At which biaxial strain in the (001) plane does the mean nearest-neighbour distance of Mg2In2CdSiO8 (Cm) equal 1.9518 Å, within 0.0007 Å? The question is answered by PBE calculations in VASP. The setting can take only the values -1.6, -0.8, 0, +0.8 and +1.6 %, and no others are available for calculation.

A first calculation at −0.8 % gives a value of 1.9449 Å. At this stage the result was too low. It is known that stretching a crystal usually moves its atoms apart. Accordingly, the search moved to +0.8 %, where the calculated value was 1.9518 Å. This result lies within the tolerance, and the search ended.